Looking among 10 crystals of space group I4/mmm that contain gold for an elastic constant C44 of 60.8 GPa within 1.0 GPa. Elastic constant C44 is calculated for one candidate at a time, with EAM in LAMMPS 22 Jul 2025. The mean nearest-neighbour distance of each candidate is known from earlier calculations.

```
candidate  mean nearest-neighbour distance (Å)
Cu2AgAu                                  2.703
Ni2Au                                    2.524
Au8Pt                                    2.849
Ag5Au4                                   2.827
Cu3Au5                                   2.745
Au5Pd3                                   2.834
Ta8Au                                    2.836
TiAu8                                    2.891
Ag3Au5                                   2.855
Ni5Au3                                   2.634
```

Earlier results for crystals of space group I4/mmm that contain gold show that those with a larger mean nearest-neighbour distance mostly have a lower elastic constant C44. This guides the choice.

1. Beginning with Ni5Au3, the result is 66.8 GPa.
2. To bring the result down, Cu2AgAu was tried, having a larger mean nearest-neighbour distance of 2.703 Å. It gives 60.4 GPa.

It is within tolerance, so this is the crystal sought.